This record addresses the following question: which of 12 crystals that contain silicon has an elastic constant C12 of 49 GPa, within 5 GPa? The elastic constant C12 is calculated for one candidate at a time with PET-OMAD-S in UPET 0.3.1.

Each candidate's volume per atom has already been calculated. The values are given in the table below.

| candidate | structure | volume per atom (Å³) |
|---|---|---|
| Hf4TiTa5Si6 | P3 | 16.5 |
| Hf3Si3N8 | R-3m | 10.7 |
| Hf4Ta5VSi6 | P3 | 16.3 |
| Si14GeC | P-42m | 18.7 |
| ZrSiGe4N8 | R3m | 10.3 |
| OsSi | P2_13 | 13.3 |
| Zn2SiSnSb4 | I-4 | 29.0 |
| TiSi | rock salt | 15.9 |
| VMo4Si10 | I4/mmm | 13.1 |
| Si5GeC4 | P3m1 | 12.4 |
| WSiGe | I4mm | 14.1 |
| Si3Ge | R3m | 20.6 |

The choice of candidate is guided by earlier results for crystals that contain silicon: where the volume per atom is larger, the elastic constant C12 is mostly lower.

WSiGe is taken first. Its elastic constant C12 comes out as 119 GPa. To bring the result down, a crystal with a larger volume per atom is chosen, namely Si14GeC at 18.7 Å³, and it yields 71 GPa. On a straight line through the last two points, the target corresponds to a volume per atom of approximately 20.8 Å³. The nearest remaining crystal, Si3Ge (20.6 Å³), gives 51 GPa. The search therefore ends with this crystal, having required three runs in total.